Which of 8 crystals that contain aluminium has a formation energy of −0.38 eV/atom, within 0.01 eV/atom? To answer this, the formation energy is calculated for one candidate at a time with PBE+D3 in SIESTA.

For each candidate, the mean nearest-neighbour distance is already known from previous calculations and is tabulated below.

| candidate | structure | mean nearest-neighbour distance (Å) |
|---|---|---|
| AlGa5P6 | Cm | 2.380 |
| Al4SbAsP2 | Cm | 2.434 |
| Al2InAsP2 | I-4m2 | 2.438 |
| Al7InP8 | R3m | 2.388 |
| AlGa5Sb6 | Cm | 2.683 |
| AlGa5As6 | Cm | 2.484 |
| Al2S3 | R-3c | 2.388 |
| Al2SbAs | P3m1 | 2.555 |

Earlier results for crystals that contain aluminium show that those with a larger mean nearest-neighbour distance mostly have a higher formation energy. This trend, which holds for crystals that contain aluminium, guides the choice of candidates. The first calculation, for Al2SbAs, yields −0.29 eV/atom. Too high, so the search moves to a smaller mean nearest-neighbour distance. AlGa5As6, at 2.484 Å, yields −0.38 eV/atom. The search therefore ends here, after two runs, with this crystal as the answer.